In this example we ask at which biaxial strain in the (0001) plane the minimum direct gap of W2SeS3 (P3m1) reaches 1.694 eV, within 0.020 eV. We answer the question with calculations using rSCAN in GPAW 26.7.0. It should be mentioned that the crystal structures were taken from an earlier relaxation with PBE+D3(BJ). Only the settings -1, -0.5, 0, +0.5 and +1 % are available for the calculations.

We begin at 0 % and obtain 1.534 eV. This is too low. Since a single run does not tell us in which direction to go, we make a second run at -0.5 %, which gives 1.611 eV.

If we draw a straight line through the last two runs, it meets the target at roughly -1.04 %. We therefore take the nearest available setting, -1 %, and obtain 1.692 eV. The value agrees with the target of 1.694 eV within the tolerance, which concludes the search after three runs.